### Setting the lattice parameter a of SnS2 (Fd-3m) by share of S replaced by Se

For SnS2 (Fd-3m), the share of S replaced by Se is varied until the lattice parameter a lies within 0.03 Å of 11.12 Å. The lattice parameter a at each setting is calculated with SevenNet-l3i5 in SevenNet 0.13.0. Runs are available only at 0, 25, 62.5, 75 and 100 %.

The search starts at 75 %, where the value is 10.98 Å.

Too low, but one run gives no direction. A second run at 100 % yields 11.10 Å.

This meets the target of 11.12 Å within the allowed deviation. No further runs are needed.